At which pressure does the c-axis product of resistivity and mean free path of LaC2 (I4/mmm) reach 9.55 ×10⁻¹⁶ Ω m², within 0.08 ×10⁻¹⁶ Ω m²? Calculations with PBEsol in SIESTA answer this. Only the values 0, 4, 8 and 12 GPa can be sampled in the calculations.

The first run, at 0 GPa, gives 9.81 ×10⁻¹⁶ Ω m². Run one used the outermost setting, and the value came out too high. The remaining settings are all on one side. The search moved to 4 GPa. This run gave 9.79 ×10⁻¹⁶ Ω m². Not far enough yet. Continuing in the same direction, the run at 8 GPa gives 9.41 ×10⁻¹⁶ Ω m². No setting meets the target. The settings 4 GPa and 8 GPa are neighbours, and the target of 9.55 ×10⁻¹⁶ Ω m² lies between their results. Neither result is within the tolerance. The closest is 8 GPa, with 9.41 ×10⁻¹⁶ Ω m². A straight line between the two results reaches the target at about 6.5 GPa.